This page records a search for the biaxial strain in the (001) plane that gives Ta3NbO10 (Pm) a density of 6.86 g/cm³, within 0.02 g/cm³. All runs were made with PBEsol in Quantum ESPRESSO 7.5. The runs are restricted to -1, 0, +1 and +2 %.

A first run at 0 % gives 6.83 g/cm³. It is known that stretching a crystal usually lowers its density. With the current value too low, the search was therefore moved to -1 %, which gave 6.92 g/cm³. Since no setting lies between -1 % and 0 %, and neither of their results is within the tolerance of the target, the search stops here. The target of 6.86 g/cm³ is bracketed by the two results. The closest result is 6.83 g/cm³, at 0 %, and a straight-line estimate gives about -0.3 % for 6.86 g/cm³.